Task: pick out, from 13 crystals of two elements, one with a minimum optical phonon frequency of 92.1 cm⁻¹ (within 5.0 cm⁻¹). The minimum optical phonon frequency comes from GFN1-xTB runs in tblite, one crystal per run. Below is the bulk modulus for each candidate. These values come from earlier calculations.

| candidate | bulk modulus (GPa) |
|---|---|
| RuO2 (rutile) | 172.1 |
| Nb7V (I4/mmm) | 122.3 |
| Ge3C (P-3m1) | 98.7 |
| V2C (Fd-3m) | 126.3 |
| Si3Sn (R-3m) | 82.0 |
| Ge7Pb (P3m1) | 61.5 |
| NbW6 (Fmmm) | 280.7 |
| Rh7Sn (Fm-3m) | 212.7 |
| V4C3 (Cmmm) | 173.1 |
| Ge7Pb (I-42m) | 65.0 |
| SiSn (P-6m2) | 69.1 |
| Ge15Pb (P3m1) | 65.3 |
| SiGe11 (Cm) | 68.1 |

Among crystals of two elements, a higher bulk modulus mostly goes with a higher minimum optical phonon frequency. We use this to choose the next candidate.

Ge7Pb (I-42m) comes first. Its minimum optical phonon frequency is 46.3 cm⁻¹.

The value falls short. We choose V2C next, since its bulk modulus, 126.3 GPa, is higher. It gives 134.7 cm⁻¹.

The last two results, joined by a straight line, point to a bulk modulus of roughly 96.8 GPa. Next: Ge3C (98.7 GPa), result 42.4 cm⁻¹.

Drawing a straight line through the last two results suggests a bulk modulus of about 113.6 GPa. Next is Nb7V, which comes nearest with 122.3 GPa. It returns 90.2 cm⁻¹.

So this crystal is the one sought. We stop here.